**Looking through crystals that contain bismuth for a given effective electron mass**

The question is which of 9 crystals that contain bismuth has an effective electron mass of 0.507 mₑ, within 0.010 mₑ. We calculate the effective electron mass with PBEsol in FLEUR, one candidate at a time. Before these calculations, the crystal structures had already been relaxed with PBE. We can start from what earlier calculations tell us, namely the minimum direct gap of each candidate:

```
candidate  structure  minimum direct gap (eV)
SrMg2Bi2       P-3m1                     0.36
NaBiO2          C2/m                     1.59
NaBiO2          R-3m                     1.49
Li6AgBiO6       R-3m                     0.56
CsLi6BiO6       R-3m                     1.44
AgBiO2          C2/c                     1.55
LiBiO2          R-3m                     1.36
Bi2SeO2       I4/mmm                     1.26
RbBiSe2         R-3m                     1.38
```

The choice is guided by earlier results for crystals that contain bismuth, in which a larger minimum direct gap mostly came with a larger effective electron mass. The first candidate is SrMg2Bi2, which gives 0.028 mₑ. Too low. We go to a larger minimum direct gap and take NaBiO2 (C2/m), whose minimum direct gap is 1.59 eV. That gives 0.509 mₑ. This result falls within the tolerance, which makes this crystal the one being looked for.